# On the biaxial strain in the (001) plane at which BAs (zinc blende) attains a set strain normal to the plane

The search concerns BAs (zinc blende): which biaxial strain in the (001) plane gives a strain normal to the plane of -0.92 %, within 0.20 %? It is carried out with PBEsol in VASP. Only the settings -3, -1.5, +1.5 and +3 % can be used for runs.

The search begins at +3 %, which gives -1.59 %.

The value so far is too low. Since a crystal that is stretched in a plane usually gets thinner across it, +1.5 % was run next. It gave -0.79 %.

With this, the target of -0.92 % is matched within the tolerance. The search ends here.